This entry finds the biaxial strain in the (0001) plane at which the maximum zone-centre phonon frequency without LO shift of Ga4Te2SeS (P3m1) reaches 300.1 cm⁻¹, within 1.0 cm⁻¹. Calculations with PET-MAD-S 1.6+D3(BJ) in UPET 0.3.1 supply each value. Only the settings -2.4, -1.2, 0, +1.2 and +2.4 % are available for this search.

The first run, at -1.2 %, gives 314.3 cm⁻¹.

Too high so far. Since one run cannot show the direction, the search tries -2.4 % next, which gives 321.3 cm⁻¹.

A straight line through the two latest results meets the target near +1.2 %. The closest available setting is +1.2 %, which gives 303.9 cm⁻¹.

A straight line through the last two runs reaches the target at about +2.0 %. The nearest available setting is +2.4 %, and it gives 299.7 cm⁻¹.

This lies within the tolerance, so the search stops here.